Among 11 crystals of two elements, the aim is a band gap of 2.6 eV within 0.2 eV. Candidates are calculated one after another with mTASK in VASP. The crystal structures were relaxed with r2SCAN+rVV10 before these calculations.

For each candidate, the table gives the known mean atomic mass.

```json
[
  {"candidate": "BN", "structure": "R3m", "mean atomic mass (u)": 12.4},
  {"candidate": "BN", "structure": "P-6m2", "mean atomic mass (u)": 12.4},
  {"candidate": "SnSe", "structure": "Pnma", "mean atomic mass (u)": 98.8},
  {"candidate": "PbO", "structure": "P4/nmm", "mean atomic mass (u)": 111.6},
  {"candidate": "GeS", "structure": "Pnma", "mean atomic mass (u)": 52.3},
  {"candidate": "CoCl2", "structure": "R-3m", "mean atomic mass (u)": 43.3},
  {"candidate": "MoTe2", "structure": "CdI2 type", "mean atomic mass (u)": 117.0},
  {"candidate": "BS", "structure": "R-3m", "mean atomic mass (u)": 21.4},
  {"candidate": "MoTe2", "structure": "P6_3mc", "mean atomic mass (u)": 117.0},
  {"candidate": "WSe2", "structure": "P6_3/mmc", "mean atomic mass (u)": 113.9},
  {"candidate": "MoTe2", "structure": "P6_3/mmc", "mean atomic mass (u)": 117.0}
]
```

Guiding the choice is a trend seen in earlier results for crystals of two elements: a higher mean atomic mass mostly goes with a smaller band gap.

The first candidate is BS, with a band gap of 3.0 eV. This is too high, so a crystal with a higher mean atomic mass comes next: GeS, whose mean atomic mass is 52.3 u. It gives 1.8 eV. From a linear estimate through the last two results, the target lies near a mean atomic mass of 31.7 u. The closest remaining candidate is CoCl2, at 43.3 u, which gives 2.5 eV. That is close enough to 2.6 eV, so the search stops after three runs.